Question: at which biaxial strain in the (0001) plane does the density of InGaZnO4 (R3m) reach 6.468 g/cm³, within 0.010 g/cm³? Answered by calculations with PET-OMAD-S+D3(BJ) in UPET. Runs can be made only at -1.5, -0.75, 0, +0.75 and +1.5 %.

The first run is at −0.75 % and gives 6.517 g/cm³.

Result so far: too high. Known relation: stretching a crystal usually lowers its density. Next setting accordingly: 0 %. Value: 6.467 g/cm³.

That meets the target of 6.468 g/cm³ within the tolerance, so no further run is needed.

Interpolating between the runs gives about −0.015 % for exactly 6.468 g/cm³.